Which of 11 magnesium vacancies has a defect formation energy of 7.828 eV within 0.200 eV? Candidates are calculated one after the other with PBE in VASP.

Values of outward shift of the neighbours for each candidate, from earlier calculations, are listed below.

\begin{tabular}{lrrr}
\hline
candidate & crystal structure & defect & mean outward shift of neighbours (Å) \\
\hline
Mg2ZnS3 & Immm & Mg vacancy, cell of 29 atoms & 0.106 \\
Mg2In3Ag3 & P-6m2 & Mg vacancy (site 1 of 2), cell of 23 atoms & -0.027 \\
MgF2 & P4\_2/mnm & Mg vacancy, +1.5\% biaxial strain in the (001) plane, cell of 23 atoms & 0.181 \\
MgPbC2N4 & C2/m & Mg vacancy, cell of 31 atoms & 0.309 \\
Mg2SiGeO6 & Cm & Mg vacancy (6-fold site), cell of 29 atoms & 0.021 \\
MgZnO2 & Cm & Mg vacancy, −2\% biaxial strain in the (10-10) plane, cell of 31 atoms & 0.216 \\
Mg3Zn4CdO8 & Pm & Mg vacancy (site 2 of 3), cell of 31 atoms & 0.323 \\
Mg2SeS & P-4m2 & Mg vacancy, cell of 31 atoms & 0.033 \\
Mg4CdSe5 & R3m & Mg vacancy (site 3 of 4), cell of 29 atoms & 0.031 \\
MgO & rock salt & Mg vacancy, cell of 53 atoms & 0.112 \\
Mg2Zn3Te4Se & R3m & Mg vacancy (next to 4 Te), cell of 29 atoms & -0.265 \\
\hline
\end{tabular}

Earlier results show that defect formation energies of magnesium vacancies mostly rise with their outward shifts of the neighbours. The choice of candidates follows this.

The Mg vacancy in Mg2In3Ag3 is calculated first and gives 0.135 eV. Below target. Next is the Mg vacancy in MgPbC2N4, with a larger outward shift of the neighbours (0.309 Å). Result: 5.345 eV. The result falls short of the target. The next candidate has a larger outward shift of the neighbours: the Mg vacancy in Mg3Zn4CdO8 (0.323 Å), which gives 7.955 eV. With this result the target of 7.828 eV is met. This is the crystal sought.